Which of 13 crystals of space group P6_3/mmc has a maximum zone-centre phonon frequency without LO shift of 638.9 cm⁻¹, within 20.0 cm⁻¹? We calculate the maximum zone-centre phonon frequency without LO shift for one candidate at a time. Each run uses SevenNet-0 in SevenNet.

The mean atomic mass is already known for each candidate. The table lists it.

<table>
<tr><th>candidate</th><th>mean atomic mass (u)</th></tr>
<tr><td>AlAuO2</td><td>63.99</td></tr>
<tr><td>MnHI</td><td>60.95</td></tr>
<tr><td>Zn2Ga2O5</td><td>38.91</td></tr>
<tr><td>Zr2SeC</td><td>68.36</td></tr>
<tr><td>TiW3C2</td><td>103.90</td></tr>
<tr><td>Ti3Al3C5</td><td>25.87</td></tr>
<tr><td>AlAuS2</td><td>72.02</td></tr>
<tr><td>AlAuSe2</td><td>95.47</td></tr>
<tr><td>PbSe</td><td>143.09</td></tr>
<tr><td>KLaO2</td><td>52.50</td></tr>
<tr><td>ScAlCd4O7</td><td>48.74</td></tr>
<tr><td>Zn2Al2O5</td><td>29.41</td></tr>
<tr><td>LiTaSe2</td><td>86.46</td></tr>
</table>

The choice is guided by earlier results for crystals of space group P6_3/mmc. In those, the mean atomic mass and the maximum zone-centre phonon frequency without LO shift mostly move in opposite directions. A higher mean atomic mass therefore points to a lower maximum zone-centre phonon frequency without LO shift.

We begin with ScAlCd4O7, which gives 601.9 cm⁻¹.

Too low. We move to a lower mean atomic mass and choose Zn2Ga2O5 (38.91 u). The result is 625.8 cm⁻¹.

This crystal meets the tolerance. The search ends after two runs.